**Screening of crystals of space group R-3m for a target density**

Which of 13 crystals of space group R-3m has a density of 2.811 g/cm³, within 0.200 g/cm³? The density is calculated with WC in SIESTA, one candidate at a time.

Each candidate is listed with its mean atomic mass, which is known beforehand.

```json
[
  {"candidate": "CuSbTe2", "mean atomic mass (u)": 110.13},
  {"candidate": "InCuO2", "mean atomic mass (u)": 52.59},
  {"candidate": "Mg2Cu3Ag", "mean atomic mass (u)": 57.85},
  {"candidate": "Cd2NF", "mean atomic mass (u)": 64.46},
  {"candidate": "Hf2AlC", "mean atomic mass (u)": 98.99},
  {"candidate": "LiCoO2", "mean atomic mass (u)": 24.47},
  {"candidate": "Sr3V2O8", "mean atomic mass (u)": 37.90},
  {"candidate": "CoCu", "mean atomic mass (u)": 61.24},
  {"candidate": "KYO2", "mean atomic mass (u)": 40.00},
  {"candidate": "Sb", "mean atomic mass (u)": 121.76},
  {"candidate": "Al4C3", "mean atomic mass (u)": 20.57},
  {"candidate": "MgPbN2", "mean atomic mass (u)": 64.88},
  {"candidate": "MnFeCo3Ni3", "mean atomic mass (u)": 57.96}
]
```

The choice is guided by earlier results for crystals of space group R-3m, in which the density is mostly higher where the mean atomic mass is higher. The first candidate is MgPbN2, and its density comes out as 8.434 g/cm³. As the value lies above the target, Al4C3 is selected, having a lower mean atomic mass of 20.57 u. It gives 2.935 g/cm³. This crystal is accordingly taken as the one that was looked for, and no further crystals are examined.